The density of states near the Fermi level as a criterion for choosing among crystals of space group R3m that contain nitrogen

We seek, among 14 crystals of space group R3m that contain nitrogen, a crystal whose density of states near the Fermi level is 0.11 states/eV per atom, to within 0.01 states/eV per atom. Candidates are calculated one after another with PBE in VASP 6.6.1.

The table below lists the volume per atom of each candidate, as known from earlier calculations.

\begin{tabular}{lr}
\hline
candidate & volume per atom (Å³) \\
\hline
TiTaNb2N4 & 10.51 \\
In4BAs2N3 & 18.94 \\
ScTiCN & 10.90 \\
HfWCN & 11.20 \\
HfMoCN & 11.19 \\
HfTi3MoN5 & 10.14 \\
TaNb3CN3 & 10.96 \\
TaNbCN & 11.13 \\
Hf2Ti2VN5 & 10.29 \\
Hf2Ti2TaN5 & 10.68 \\
In4As2PN & 25.23 \\
Ga2AsN & 17.43 \\
HfCrCN & 10.62 \\
ZrHfTi2N4 & 10.78 \\
\hline
\end{tabular}

Among crystals of space group R3m that contain nitrogen, a larger volume per atom has in earlier results mostly gone together with a lower density of states near the Fermi level. The search draws on this tendency.

For Hf2Ti2VN5, the first candidate, the calculation yields 0.46 states/eV per atom.

This is too high, so a crystal with a larger volume per atom comes next. It is In4BAs2N3, with a volume per atom of 18.94 Å³, and it gives 0.20 states/eV per atom.

The next candidate, In4As2PN, has a larger volume per atom of 25.23 Å³, since the last result was too high. It gives 0.10 states/eV per atom.

The result falls within the tolerance around the target. This crystal is therefore the one looked for, found after three runs.